### A numerical search through crystals of the Cu3Au type for a wanted density of states near the Fermi level

Which of 11 crystals of the Cu3Au type has a density of states near the Fermi level of 1.0 states/eV per atom, within 0.1 states/eV per atom? I calculate the density of states near the Fermi level candidate by candidate with MS2 in GPAW. The crystal structures were relaxed beforehand with PBEsol. The table lists the known mean atomic mass of each candidate.

```
candidate  mean atomic mass (u)
Fe3Ge                     60.04
TaCo3                     89.44
Fe3Pd                     68.49
Cu3Au                     96.90
LuAl3                     63.98
LuIn3                    129.86
LuGa3                     96.03
TiZn3                     61.00
CoNi3                     58.75
Fe3Ni                     56.56
Sc3Al                     40.46
```

For crystals of the Cu3Au type, earlier results show the mean atomic mass and the density of states near the Fermi level mostly moving in opposite directions: a higher mean atomic mass, a lower density of states near the Fermi level. I choose the candidates with this in mind. I begin with Cu3Au and obtain a density of states near the Fermi level of 0.3 states/eV per atom. Since the result falls short of the target, I choose Sc3Al, with a lower mean atomic mass of 40.46 u. It yields 1.3 states/eV per atom. I estimate with a straight line through the last two results that the target lies at a mean atomic mass of about 57.39 u. The nearest remaining candidate, Fe3Ni (56.56 u), gives 1.0 states/eV per atom. This crystal is the one I was looking for, so the search ends here.